Setting the band gap of Al2GaSb3 (P3m1) by way of the pressure

The aim is to find the pressure at which Al2GaSb3 (P3m1) has a band gap of 1.05 eV, to within 0.01 eV. The runs use rSCAN in GPAW. The crystal structures were relaxed beforehand with PBEsol. The choice is limited to 0, 1, 2, 3 and 4 GPa. Settings in between can't be run.

A first run at 1 GPa comes out at 0.98 eV. The value is below the target. To see which way the setting acts, we try 2 GPa and get 1.05 eV. That is within the tolerance, so the search stops here.